### Matching a wanted net spin moment per atom within a set of crystals of three elements

Among 11 crystals of three elements, we look for one whose net spin moment per atom is 0.52 μB, to within 0.06 μB. Each candidate is calculated separately with PBEsol, using Quantum ESPRESSO 7.5.

The table below summarizes the density of states near the Fermi level of each candidate, taken from earlier calculations.

```
candidate	DOS within 0.2 eV of the Fermi level (states/eV per atom)
CdCoO2 (R-3m)	0.94
Co2CuAg (P-6m2)	1.04
MnCoNi6 (Pmm2)	1.16
FeCoNi (I4mm)	1.09
NbMnAs2 (P-3m1)	0.62
FeCoPd (P3m1)	1.20
BaMn2In2 (I4/mmm)	1.06
VZn4N4 (P-43m)	0.37
CrPtTe2 (P-3m1)	0.65
MnAl2Co (P4/mmm)	0.47
CoCuPt2 (P-6m2)	0.96
```

Among crystals of three elements, a higher density of states near the Fermi level has mostly gone together with a larger net spin moment per atom in earlier results. This helps us decide which candidate to try next.

1. We start the search with CoCuPt2 and obtain 0.59 μB.
2. The result is above the target. We therefore choose a candidate with a lower density of states near the Fermi level, namely CdCoO2 at 0.94 states/eV per atom, and obtain 0.76 μB.
3. This result for CdCoO2 lies further from the target, which the rule of thumb did not predict. So the density of states near the Fermi level is only part of the picture, and we carry on. We are above the target, and a crystal with a lower density of states near the Fermi level comes next: CrPtTe2, at 0.65 states/eV per atom. Its result is 0.79 μB.
4. The calculation for CrPtTe2 moved away from the target. This shows that the density of states near the Fermi level is not the only thing that counts, and we continue. We are above the target, and a crystal with a lower density of states near the Fermi level comes next: MnAl2Co, at 0.47 states/eV per atom. Its result is 0.52 μB.

This is close enough to the target, so we have found the crystal in question.